## Search among crystals of space group Pm-3m that contain boron for a crystal with a specified density

We searched 13 crystals of space group Pm-3m that contain boron for a crystal whose density equals 5.6 g/cm³ to within 0.2 g/cm³, calculating one candidate at a time with PBE in GPAW 26.7.0. For all candidates, the mean atomic mass had been determined previously. The values are listed below.

```
candidate,mean atomic mass (u)
YB6,21.97
LaB6,29.11
Ti3AlB,36.28
CeB6,29.28
LaRh3B,91.69
Sc3InB,52.10
Sc3PbB,70.58
CaB6,14.99
YRh3B,81.69
LuRh3B,98.90
SrB6,21.78
Sc3SnB,52.88
ScRh3B,72.90
```

Earlier results for crystals of space group Pm-3m that contain boron had shown a tendency for those with a higher mean atomic mass to have a higher density as well, and the search made use of this. For CeB6, the first crystal calculated, the result was 4.9 g/cm³. As the last result was too low, the search moved to a higher mean atomic mass and took Ti3AlB (36.28 u), giving 3.9 g/cm³. The result for Ti3AlB moved away from the target, against the rule of thumb, so the mean atomic mass did not determine the outcome by itself. The search continued. As the last result was too low, the search moved to a higher mean atomic mass and took Sc3SnB (52.88 u), giving 4.4 g/cm³. Fitting a straight line to the last two points gave a mean atomic mass of roughly 92.72 u for the target. The candidate nearest to this, LaRh3B (91.69 u), gave 9.6 g/cm³. The straight line through the previous two results reached the target at a mean atomic mass of about 61.84 u. Among those left, Sc3PbB was nearest, at 70.58 u, and its result was 5.7 g/cm³. This value agreed with the target of 5.6 g/cm³ within the tolerance, and the crystal was taken as the one sought.